This search goes through 11 crystals of space group R-3m that contain fluorine until one reaches a minimum direct gap of 6.880 eV within 0.200 eV. Calculations use PBE in VASP, one candidate at a time.

Earlier calculations give the following values of formation energy for the candidates.

| candidate | formation energy (eV/atom) |
|---|---|
| Li4CuF5 | -2.53 |
| Li4PdPtF12 | -1.92 |
| CaCdI2F2 | -1.77 |
| CuBiF4 | -1.79 |
| LiAlF4 | -3.06 |
| CsRbF2 | -2.65 |
| NaYF4 | -3.66 |
| CsNaF2 | -2.57 |
| Cs2BrF | -2.22 |
| NaLi4F5 | -2.89 |
| Mn2PF | -0.74 |

Earlier results for crystals of space group R-3m that contain fluorine show that those with a higher formation energy mostly have a smaller minimum direct gap. This guides the choice of the next candidate.

First, CsRbF2 is calculated, giving a minimum direct gap of 5.525 eV. The value falls short. LiAlF4, with a lower formation energy of -3.06 eV/atom, is tried next and gives 6.806 eV. It is the crystal that was looked for, found after two runs.